At what share of Br replaced by Cl does the density of Cd3Br4F2 (I4/mmm) reach 3.914 g/cm³, within 0.040 g/cm³? Calculations with PBEsol+D3(BJ) in SIESTA are used to answer this. The available settings are limited to 0, 50, 75 and 100 %.

A first calculation at 0 % gives 4.446 g/cm³. The value from the first run, at the end of the range, is too high. The search therefore continues on the one remaining side with 50 %, which yields 4.071 g/cm³. The last two runs, joined by a straight line, point to about 71 %. At 75 %, the nearest available setting, the result is 3.902 g/cm³. With this result inside the tolerance, the search is complete after three runs.